**The biaxial strain in the (0001) plane at which BeO (wurtzite) reaches a target band gap**

For BeO (wurtzite), we search for the biaxial strain in the (0001) plane that gives a band gap of 9.356 eV, within 0.040 eV, using HSE06 as implemented in Quantum ESPRESSO. The calculations start from structures relaxed with PBE. We compute this quantity only at 0, +1.2, +2.4 and +3.6 %.

We start at +1.2 % and obtain 9.082 eV.

This is too low, and a single run does not show which way to go, so we add a second run at +3.6 %, which gives 8.575 eV.

A straight line through the last two runs reaches the target at about -0.1 %. The nearest available setting, 0 %, gives 9.347 eV.

The result meets the tolerance, and no further runs are needed.